Goal: find the strain along [001] under uniaxial stress at which the band gap of TaPb2AsO6 (Amm2) reaches 1.58 eV, within 0.02 eV. Calculated with HSE06@PBE in GPAW. Relaxation was done separately, with PBEsol. We can compute at -2, -1, 0, +1 and +2 % and at no other settings.

Started at 0 %. Result: 1.45 eV. Value too low so far. Direction unknown, so tried +2 %. Got 1.69 eV. By a straight line through the last two points, the target lies at about +1.1 %. The run at +1 %, the closest setting available, gives 1.57 eV. This meets the target of 1.58 eV. Done after three runs.